Finding the biaxial strain in the (001) plane at which Sr2HfTiO6 (Pmm2) reaches a target band gap

The task is to find the biaxial strain in the (001) plane at which Sr2HfTiO6 (Pmm2) has a band gap of 2.63 eV, to within 0.03 eV. Calculations with SCAN, performed in VASP, provide the answer. Before the present calculations, all structures were relaxed with r2SCAN. Only the settings -3, -1.5, 0, +1.5 and +3 % can be used in the calculations.

We begin at 0 % and obtain 2.69 eV.

The result exceeds the target. With only one run, the direction is not yet known, so -3 % is tried next, giving 3.15 eV.

The value has moved the wrong way. Going to the other side, the run at +1.5 % gives 2.54 eV.

Since 0 % and +1.5 % are neighbouring settings whose results bracket the target of 2.63 eV, and neither result is within the tolerance, no available setting satisfies the condition. The nearest result is 2.69 eV, obtained with 0 %. By linear interpolation the target corresponds to about +0.6 %.